Here the task is to find which strain along [0001] under uniaxial stress gives Si3C (P3m1) a Fermi velocity of 4.988 ×10⁵ m/s, within 0.010 ×10⁵ m/s, and PBE calculations in FLEUR do the work. Keep in mind, though, that runs are possible at -0.5, 0, +0.5 and +1 % and nowhere in between.

First we try 0 %. That gives 4.897 ×10⁵ m/s. We're too low, and we need a second point to see the trend, so we run at -0.5 %. The result is 4.808 ×10⁵ m/s.

The linear estimate from the last two runs is about +0.51 %. We take +0.5 %, as close as we can get, which gives 4.988 ×10⁵ m/s. So we have hit the target of 4.988 ×10⁵ m/s within the tolerance, and it took three runs in total.

If you want the whole sequence at a glance, every run so far is in the table below, in the order it was made.

\begin{tabular}{lr}
\hline
strain (\%) & mean Fermi velocity (×10⁵ m/s) \\
\hline
0 & 4.897 \\
-0.5 & 4.808 \\
0.5 & 4.988 \\
\hline
\end{tabular}